**Search among crystals that contain tellurium for a given density**

Task: find which of 8 crystals that contain tellurium has a density of 6.1 g/cm³, within 0.1 g/cm³. The density is calculated for one candidate at a time with PBE in GPAW. The mean atomic mass is available for all candidates beforehand:

```
candidate  structure  mean atomic mass (u)
Ga2TeS          Ima2                 74.78
ZnGa2Te4         I-4                102.18
NbTeO           Cmmm                 78.83
Hg4TeS3        P-43m                128.27
InTe          I4/mcm                121.21
ZnCdTeSe        Pmm2                 96.09
Ta3SnTe6    P6_3/mcm                142.72
Cu2Te          F-43m                 84.90
```

In earlier results on crystals that contain tellurium, mean atomic masses and densities mostly rise together, a higher mean atomic mass going with a higher density. The search relies on this.

First, Ga2TeS is calculated. Its density is 4.7 g/cm³. Since the value is too low, the next candidate is ZnGa2Te4, whose mean atomic mass is higher (102.18 u). Result: 5.4 g/cm³. The linear estimate from the last two results is a mean atomic mass of about 129.58 u. The closest candidate left is Hg4TeS3, at 128.27 u, which gives 7.3 g/cm³. Since the value is too high, the next candidate is InTe, whose mean atomic mass is lower (121.21 u). Result: 6.1 g/cm³. The crystal therefore meets the target 6.1 g/cm³, which completes the search.